## Finding the biaxial strain in the (001) plane that gives BaAgRhAs2 (I-4m2) the wanted mean nearest-neighbour distance

At what biaxial strain in the (001) plane does the mean nearest-neighbour distance of BaAgRhAs2 (I-4m2) come to 2.7920 Å, within 0.0020 Å? This is settled by calculations with SevenNet 0.13.0 using SevenNet-l3i5. It should be kept in mind that the available settings are limited to -3, -1.5, 0, +1.5 and +3 %.

A calculation at -1.5 % provides the starting value of 2.7597 Å. The result so far was too low, and since stretching a crystal usually moves its atoms apart, the next run used 0 %, which gave 2.7690 Å. Drawing a straight line through the last two points suggests roughly +3.7 %, so the run is made at the nearest setting, +3 %, which yields 2.7909 Å. This value is within the tolerance of the target, so no further runs were needed, and the search was complete after three runs.